Problem: find the pressure for which the band gap of NaZnCO3F (P-6m2) equals 2.329 eV within a tolerance of 0.020 eV. Calculations use vdW-DF-cx in VASP. Consider only 0, 2, 4 and 6 GPa, since runs at any other setting are not possible here.

We begin at 0 GPa and obtain 1.984 eV. The first value is too low, and it was obtained at an end of the range. Only one direction is left. Setting 4 GPa gives 2.223 eV. The line through the two most recent results meets the target at roughly 5.8 GPa. Rounded to an available setting, this is 6 GPa, giving 2.326 eV. The value is accepted. In total, three runs were made.